# Which of the crystals that contain sulfur has the wanted minimum direct gap

This part records a search among 9 crystals that contain sulfur for a minimum direct gap of 0.7 eV, within 0.1 eV. Each candidate was calculated on its own with vdW-DF-C09 in SIESTA. All structures come from an earlier relaxation with PBEsol, and I used them as they were. For all candidates the mean atomic mass was known beforehand, as listed here.

| candidate | structure | mean atomic mass (u) |
|---|---|---|
| Cd5Te4S | R3m | 110.5 |
| Pb4Se3S | Pmmm | 137.2 |
| RbLaS2 | R-3m | 72.1 |
| Zn5Te4S | R3m | 86.9 |
| ZnS | P6_3mc | 48.7 |
| Rb2S | Pnma | 67.7 |
| Li2H6SeSO10 | P1 | 14.5 |
| Pb5Te2Se2S | R3m | 148.1 |
| MgZn4Se4S | R3m | 63.4 |

Among crystals that contain sulfur, the earlier calculations mostly pair a higher mean atomic mass with a smaller minimum direct gap. I applied this rule only to crystals that contain sulfur when choosing the next candidate. I calculated ZnS first. The result was 2.4 eV. Since the result was too high, the next candidate needed a higher mean atomic mass. I chose Cd5Te4S, with 110.5 u, and got 0.3 eV. A straight line through the last two results puts the target at a mean atomic mass of about 98.7 u. Of the candidates left, Zn5Te4S comes nearest with 86.9 u, and it gave 0.7 eV. The value is close enough to 0.7 eV, so this crystal is the one I wanted, found after three runs.